Among 10 gold-doped crystals, we look for a gap between filled and empty levels of 0.15 eV, within 0.01 eV. Calculations with rVV10 in the unnamed code handle one candidate at a time.

Each candidate's change in volume per atom is already known from past calculations. The table gathers them in one place.

| candidate | crystal structure | defect | change in volume (%) |
|---|---|---|---|
| Sb2S3 | Pnma | Au-doped, cell of 40 atoms | -0.02 |
| SnS2 | P6_3mc | Au-doped, cell of 54 atoms | -0.55 |
| GaSe | P-6m2 | Au-doped, cell of 32 atoms | -0.19 |
| GeBi2Te4 | R3m | Au-doped, cell of 28 atoms | -0.51 |
| HfS2 | CdI2 type | Au-doped, cell of 27 atoms | -0.18 |
| GeSb2Te3S | R3m | Au-doped, cell of 28 atoms | -0.08 |
| PbSeO3 | P2_1/m | Au-doped, cell of 30 atoms | 0.31 |
| Sb2Te3 | R-3m | Au-doped, cell of 35 atoms | -1.85 |
| InSe | P-6m2 | Au-doped, cell of 32 atoms | -0.94 |
| HgO | Pnma | Au-doped, cell of 32 atoms | -1.19 |

The choice of candidates draws on a trend seen in gold-doped crystals. There, a larger change in volume per atom mostly goes with a larger gap between filled and empty levels.

Starting with Au-doped PbSeO3, we get 0.26 eV.

This is above the target. A candidate with a smaller change in volume per atom should help, and Au-doped GaSe has one, at -0.19 %. Its result is 0.00 eV.

The last two results define a straight line. It reaches the target at a change in volume per atom of roughly 0.10 %. Au-doped Sb2S3, at -0.02 %, is the nearest candidate left, and it gives 0.46 eV.

Drawing a straight line through the last two results suggests a change in volume per atom of about -0.13 %. Next is Au-doped HfS2, which comes nearest with -0.18 %. It returns 0.16 eV.

That result is close enough to the target of 0.15 eV. The search ends with this crystal.